## Biaxial strain in the (110) plane as a means of setting the band gap of Si (diamond)

The aim is to find the biaxial strain in the (110) plane at which Si (diamond) has a band gap of 0.370 eV, to within 0.040 eV. Calculations were carried out with SCC-DFTB in DFTB+ 25.1. Calculations are available only at 0, +1.2, +2.4 and +3.6 %.

Starting at +1.2 %, the calculation returns 0.986 eV. The result lies too high, and one run alone does not indicate the direction of change. A second calculation at +2.4 % yields 0.685 eV. A linear estimate from the last two results places the target near +3.7 %, so the next run is made at +3.6 %, yielding 0.381 eV. The tolerance is satisfied with this run, which concludes the search after three runs.